# Finding the strain along [010] under uniaxial stress that gives Y4AsClO4 (P2/m) the minimum direct gap I want

The question is at which strain along [010] under uniaxial stress the minimum direct gap of Y4AsClO4 (P2/m) reaches 1.599 eV, within 0.008 eV, and r2SCAN calculations in GPAW 26.7.0 are used to find it. Keep in mind that the available settings are limited to -1, -0.5, 0, +0.5 and +1 %.

The search begins at 0 %, which gives 1.577 eV.

That is too low, and since a single run does not show which way to go, a second run was made at -0.5 %, giving 1.536 eV.

A straight line through the last two runs reaches the target at about +0.27 %. The nearest available setting is +0.5 %, which gives 1.617 eV.

The target of 1.599 eV lies between the results for 0 % and +0.5 %, which are neighbouring settings, but neither result is within the tolerance. The closest is +0.5 % at 1.617 eV, and a straight line between the two results would reach the target at about +0.28 %.